ZnCd2SnO4 (Amm2): search over pressure for a target density

Goal: a density of 7.517 g/cm³ (within 0.030 g/cm³) for ZnCd2SnO4 (Amm2), to be reached by adjusting the pressure. All runs used PBE+D3(BJ) in VASP 6.6.1. The runs were limited to 0, 2, 4, 6 and 8 GPa. No other settings were possible.

Started at 0 GPa. Result: 7.078 g/cm³. Since the value was too low and pressure raises the density, the setting was moved to 2 GPa. That run gave 7.240 g/cm³.

A linear estimate placed the target at about 5.4 GPa. The run was made at 6 GPa instead, as the nearest possible setting, and gave 7.515 g/cm³. This result was close enough to the target of 7.517 g/cm³, within the tolerance, and the search was finished.